Calculations with LDA (VWN) in FLEUR, one candidate at a time, are to find which of 8 crystals of space group R-3c that contain oxygen has a minimum direct gap of 5.04 eV within 0.10 eV. Before these calculations, the structures were relaxed with PBEsol. Each candidate's mean atomic mass, known beforehand, is given below.

| candidate | mean atomic mass (u) |
|---|---|
| LaScO3 | 46.4 |
| LaAlO3 | 42.8 |
| TaAgO3 | 67.4 |
| In2O3 | 55.5 |
| LaLuO3 | 72.4 |
| YAlO3 | 32.8 |
| LaYO3 | 55.2 |
| Al2O3 | 20.4 |

Since earlier results for crystals of space group R-3c that contain oxygen mostly pair a higher mean atomic mass with a smaller minimum direct gap, the search is steered accordingly. The search starts with LaAlO3, which gives 3.98 eV. This result is too low, so a crystal with a lower mean atomic mass is taken next: YAlO3, with a mean atomic mass of 32.8 u. It gives 5.08 eV. The target of 5.04 eV is met by YAlO3, with 5.08 eV.